For Cs2SiP2 (Ibam), the share of P replaced by As is varied until the formation energy comes within 0.0010 eV/atom of -0.4825 eV/atom, with each setting calculated in MACE 0.3.16 at the MACE-MPA-0 level. Runs are possible at the following settings only: 0, 25, 50, 75 and 100 %.

The initial setting is 75 %, for which the calculation gives -0.4787 eV/atom. With the value too high and the direction unknown, the next run is placed at 100 %, where -0.4730 eV/atom is found. A straight line through the last two runs reaches the target at about 58 %. The nearest available setting, 50 %, is used next and gives -0.4822 eV/atom. With this result inside the tolerance, the search is complete after three runs.